Searching over the biaxial strain in the (001) plane for a target strain normal to the plane in Y6ScGaN8 (P2/m)

The task is to find the biaxial strain in the (001) plane at which Y6ScGaN8 (P2/m) has a strain normal to the plane of -0.7 %, allowing a deviation of 0.1 %. To do so, we perform calculations with PBEsol in Quantum ESPRESSO. The available settings are limited to -2.4, -1.2, +1.2 and +2.4 %, and the answer must be sought among these.

Our starting point is +2.4 %, which gives -1.3 %. Our result is too low, and we use what is known to decide the next step. As a crystal that is stretched in a plane usually gets thinner across it, the appropriate setting is -1.2 %. With it we obtain 0.6 %. A linear estimate from the last two runs places the target near +1.3 %. The closest setting we can use is +1.2 %, and there the result is -0.6 %. The result meets the target of -0.7 % within the tolerance, and no further runs are needed.